How the volume per atom of Zn3SeS2 (Imm2) responds to biaxial strain in the (010) plane

At which biaxial strain in the (010) plane does Zn3SeS2 (Imm2) have a volume per atom of 20.31 Å³, to within 0.04 Å³? We address this with Stillinger-Weber calculations in LAMMPS. Runs were possible only at the settings -3, -2, -1 and 0 %.

The first run, at 0 %, gives 21.02 Å³.
The result so far is too high. It is known that stretching a crystal usually gives it more volume. The next run therefore uses −2 %. It gives 20.53 Å³.
By a linear estimate, the target lies at roughly −2.9 %. The run is made at −3 %, the nearest available setting. It returns 20.29 Å³.
The tolerance is met, and the search stops after three runs.